# Identification of a crystal with a specified effective electron mass among crystals that contain zirconium

Among 14 crystals that contain zirconium, one with an effective electron mass of 0.82 mₑ, within 0.04 mₑ, is sought. The effective electron mass is calculated for one candidate at a time at the PBEsol level with SIESTA.

Below, the candidates are given with the band gap known from earlier calculations.

```
candidate   structure  band gap (eV)
KScZr2O6         Amm2           3.35
KLaZr2O6         Amm2           3.01
ZrHfTi2O8          Cm           2.67
SrZrAl2O6      P4/mmm           1.69
Zr2GeSnO8        P2/m           1.47
ZrSn3S8          R-3m           0.43
Zr3Si2O10        C2/m           2.69
Zr3HfO8          R-3m           3.31
SrCaZr2O6       Fm-3m           3.20
BaSrZrHfO6       R-3m           3.30
Sr2ZrTiO6        P4/m           2.30
BaZrAl2O6      P4/mmm           1.65
Ba3ZrHf2O9     P4/mmm           3.20
ZrMn2SnO6          R3           0.88
```

Among crystals that contain zirconium, a larger effective electron mass has mostly been found together with a larger band gap in earlier work. The selection is guided accordingly.

Calculation of the first candidate, ZrSn3S8, gives 0.40 mₑ. Since this result is too low, a crystal with a larger band gap is selected next: SrZrAl2O6, with 1.69 eV, which gives 0.59 mₑ. As the result is too low, ZrHfTi2O8 is calculated next, its band gap of 2.67 eV being larger. It yields 0.81 mₑ. A value of 0.81 mₑ is obtained for ZrHfTi2O8, which meets the target of 0.82 mₑ, and the search is concluded after three runs.